Calculations with PBEsol in VASP, done one candidate at a time, were used to find which of 13 crystals of space group P-3m1 has a minimum direct gap of 0.691 eV, within 0.100 eV. The input structures are PBE-relaxed.

The table lists the candidates and their mean atomic mass, which is known in advance.

| candidate | mean atomic mass (u) |
|---|---|
| ZrHf2O6 | 60.47 |
| Sr3ZrSn2O9 | 49.03 |
| YScAl2O6 | 28.38 |
| BaAg2S2 | 83.44 |
| Ba3ZrHf2O9 | 66.95 |
| Na3TaNb2O9 | 38.65 |
| KAlMo2O8 | 32.16 |
| LuF3 | 57.99 |
| Cs2RbSn3I9 | 123.30 |
| KAg3O2 | 65.78 |
| BaSr2Ti3O9 | 40.01 |
| BaSr2Zr3O9 | 48.68 |
| RbAg3O2 | 73.51 |

Among crystals of space group P-3m1, a higher mean atomic mass has mostly gone with a smaller minimum direct gap in earlier results, so the search uses that. KAg3O2 first: 1.367 eV. The result is too high. RbAg3O2, whose mean atomic mass is 73.51 u and so higher, gives 1.378 eV. RbAg3O2 breaks the expected trend, which shows that mean atomic mass does not account for everything. Since the value is too high, a higher mean atomic mass is needed. BaAg2S2, with 83.44 u, gives 0.732 eV. This crystal meets the target within the tolerance. Total: three runs.